Among 8 crystals that contain hydrogen, we look for a Young's modulus of 73.56 GPa, within 2.00 GPa. Calculations with PBE+D3 in CP2K test the candidates one after another.

Each candidate has a known mean nearest-neighbour distance. These values come from earlier calculations and are listed below.

```
candidate  structure  mean nearest-neighbour distance (Å)
LiAgH2          R-3m                                1.766
GaH3           Fd-3m                                1.749
H4NF          P6_3mc                                1.150
K4HI3         P4/mmm                                3.162
CsRbH2          R-3m                                3.075
AlGaH6          Imma                                1.728
AlH3           Fd-3m                                1.712
K4HF3         P4/mmm                                2.695
```

For crystals that contain hydrogen, earlier results help. When the mean nearest-neighbour distance is larger, the Young's modulus is mostly lower. The choice follows this trend. Candidate one is AlGaH6. Its calculated Young's modulus is 70.51 GPa. Below target, so the search turns to a smaller mean nearest-neighbour distance. AlH3 has 1.712 Å and gives 74.89 GPa. The result matches 73.56 GPa within the tolerance. The search among the crystals stops here.